### Control of density in LaYAl2O6 (R32) by biaxial strain in the (0001) plane

For LaYAl2O6 (R32), we seek the biaxial strain in the (0001) plane that yields a density of 5.817 g/cm³ to within 0.010 g/cm³, by means of PBE calculations in VASP. The settings considered here are limited to -2.4, -1.6, -0.8 and 0 %.

A first run is performed at -2.4 % and gives 6.029 g/cm³. The result to date is too high. It is established that stretching a crystal usually lowers its density, so the search continues with -0.8 %, for which a value of 5.884 g/cm³ is obtained.

A linear estimate from the two latest runs gives approximately -0.06 %. Running at the nearest available setting, 0 %, yields 5.813 g/cm³. The result agrees with 5.817 g/cm³ to within the tolerance, so the search ends here, after three runs in total.